The task is to find a crystal with a minimum direct gap of 0.92 eV, within 0.05 eV, among 10 crystals of space group R3m. The minimum direct gap of each candidate is computed separately with PBE in GPAW 26.7.0. Structural relaxation was carried out separately, with PBE+D3(BJ), prior to these calculations. Known values of the mean atomic mass for the candidates are as follows.

| candidate | mean atomic mass (u) |
|---|---|
| WS2 | 82.65 |
| GaSe | 74.35 |
| MoSeS | 68.99 |
| BiSbTe2Se | 132.98 |
| GaS | 50.89 |
| NbBiC2 | 81.48 |
| BiSbTeSe2 | 123.26 |
| GaInSe2 | 85.62 |
| InBiTeSe2 | 121.87 |
| GaInSeS | 73.89 |

Among crystals of space group R3m, a higher mean atomic mass mostly goes with a smaller minimum direct gap, according to earlier results. The search uses this rule. We begin with MoSeS and obtain 1.65 eV. The result exceeds the target. We therefore choose GaInSe2, whose mean atomic mass is higher (85.62 u), and obtain 0.34 eV. From the last two results, a linear estimate gives a mean atomic mass of roughly 78.26 u. Among the candidates left, NbBiC2 is nearest with 81.48 u. The result is 0.95 eV. Since this agrees with the target 0.92 eV, the crystal sought has been found.